The goal is a volume per atom of 18.42 Å³ for CuAg5Sn2 (Pmm2), give or take 0.01 Å³. The question is what biaxial strain in the (010) plane gets there. We use PBE calculations in VASP 6.6.1 to find out. Runs were possible at a fixed set of settings only. These were -3, -2, -1 and 0 %.

We start at 0 %. The result is 18.67 Å³. The current value is too high. Here the physics helps, since stretching a crystal usually gives it more volume. The next setting is therefore -1 %. It gives 18.51 Å³. A linear estimate puts the target at roughly -1.6 %. We try -2 %, the nearest setting, and get 18.42 Å³. The target is reached, and the search ends after three runs.